**Target lattice parameter a for TiB2 (P6/mmm): search over share of Ti replaced by V**

For TiB2 (P6/mmm), the share of Ti replaced by V is varied until the lattice parameter a comes to 2.9704 Å within 0.0020 Å. Runs use VASP with LDA. Only the settings 0, 33.3, 66.7 and 100 % are available for runs.

The first run, at 0 %, gives 2.9980 Å.

Result of the first run, at the edge of the range: too high. The search therefore moves to the only side left and runs 33.3 %, obtaining 2.9856 Å.

The last two runs give a linear estimate of about 74 %, so the next run is at 66.7 %, the nearest available setting. It gives 2.9747 Å.

Not far enough yet. The run at 100 %, further in the same direction, gives 2.9637 Å.

The results for 66.7 % and 100 % bracket 2.9704 Å, and no setting lies between them. Both miss the tolerance. 66.7 % is the closer, at 2.9747 Å. A straight line through the two results crosses the target at about 80 %.